**Finding the pressure at which Mg2SeS (P3m1) reaches a target mean nearest-neighbour distance**

For Mg2SeS (P3m1), we look for the pressure that gives a mean nearest-neighbour distance of 2.44 Å within 0.01 Å. Each run is a calculation with PET-OMat-S in UPET. Each run must use one of the following settings: 0, 2, 4 and 6 GPa.

A first calculation is made at 0 GPa. The result is 2.50 Å. The value obtained so far is too high. Since pressure usually brings the atoms closer together, the next run uses 4 GPa, which gives 2.44 Å. This result lies within the tolerance of the target, and the search ends here.